The question here is at which biaxial strain in its plane the minimum direct gap of WMoS4 (single layer) reaches 1.97 eV, within 0.02 eV. We answer it with GFN1-xTB calculations in tblite. We were able to run the calculations at -1.5, -0.75, 0, +0.75 and +1.5 %, and at no other settings.

A first calculation at 0 % gives a value of 1.76 eV. The first value is too low. A run at +0.75 % is needed to establish the direction, and it gives 1.65 eV.

Drawing a straight line through the two most recent points gives roughly -1.43 % for the target. The closest setting we can use is -1.5 %, and it yields 1.98 eV. The result is close enough to the target of 1.97 eV, and the search stops after three runs.